## Search among crystals that contain tellurium by longitudinal speed of sound

Among 11 crystals that contain tellurium, a crystal with a longitudinal speed of sound of 3.032 km/s within 0.040 km/s is sought. The longitudinal speed of sound is calculated for one candidate at a time, with PET-OMat-S in UPET. The mean atomic mass is already known for each candidate and is listed below.

| candidate | mean atomic mass (u) |
|---|---|
| MgCu2GeTe4 (I-4) | 91.8 |
| Cd12Te2Se9S (Cm) | 97.8 |
| Cu6TeSCl2 (C2) | 61.2 |
| TlMo6Te8 (R-3) | 120.1 |
| ZnFeTe2 (P-3m1) | 94.1 |
| In2TeS (R-3m) | 97.3 |
| Mg3Cd2TeS4 (R3m) | 55.4 |
| CdNiTe2 (Cm) | 106.6 |
| Ag2HgSiTe4 (I-42m) | 119.4 |
| Zn4TeSe3 (Pm-3m) | 78.3 |
| Mg3Zn2CdTe6 (P3m1) | 90.1 |

Earlier results for crystals that contain tellurium show that those with a higher mean atomic mass mostly have a lower longitudinal speed of sound. For crystals that contain tellurium, this is used to guide the choice.

Calculation of the first candidate, Mg3Zn2CdTe6, yields 3.518 km/s. A higher mean atomic mass is sought because the last value is too high. The candidate Ag2HgSiTe4 (119.4 u) is taken and gives 3.037 km/s. The search is concluded after two runs. The candidate Ag2HgSiTe4 gives 3.037 km/s, which meets the target of 3.032 km/s.